**Searching crystals that contain iodine for a chosen band gap**

In this example we search 10 crystals that contain iodine for one with a band gap of 1.66 eV, within 0.07 eV. Each candidate's band gap is calculated in turn with LDA in CP2K 2026.2. Here is the volume per atom of each candidate, as found in earlier calculations.

```json
[
  {"candidate": "MnPbI4", "structure": "R-3m", "volume per atom (Å³)": 34.72},
  {"candidate": "SbAsI6", "structure": "R3", "volume per atom (Å³)": 36.98},
  {"candidate": "AlI", "structure": "C2/m", "volume per atom (Å³)": 29.98},
  {"candidate": "CdGeI2O2", "structure": "Pmm2", "volume per atom (Å³)": 21.18},
  {"candidate": "MnBiSe2I", "structure": "C2/m", "volume per atom (Å³)": 25.92},
  {"candidate": "Cd2Si2P3I3", "structure": "Cm", "volume per atom (Å³)": 23.75},
  {"candidate": "GaInPI", "structure": "P4mm", "volume per atom (Å³)": 25.66},
  {"candidate": "MgCdI2Br2", "structure": "Pmm2", "volume per atom (Å³)": 33.94},
  {"candidate": "K2SI3Br3", "structure": "R3m", "volume per atom (Å³)": 32.02},
  {"candidate": "Zn2AsI", "structure": "P3m1", "volume per atom (Å³)": 26.07}
]
```

We can use earlier results for crystals that contain iodine here: those with a larger volume per atom mostly have a larger band gap, so this guides the choice.

We begin with K2SI3Br3, which gives a band gap of 0.20 eV. That is too low, so we pick a crystal with a larger volume per atom: MnPbI4, whose volume per atom is 34.72 Å³. It gives 1.20 eV. Fitting a straight line to the last two results, we expect the target near a volume per atom of 35.96 Å³. We try SbAsI6, the nearest remaining candidate at 36.98 Å³, and get 1.78 eV. Let us take stock after three runs. The results and the rule we followed both point to volume per atom between 34.72 Å³ and 36.98 Å³ for the crystal we are looking for. Unfortunately, no untried candidate lies in that window, and so we stop. For the record, SbAsI6 came closest, with 1.78 eV.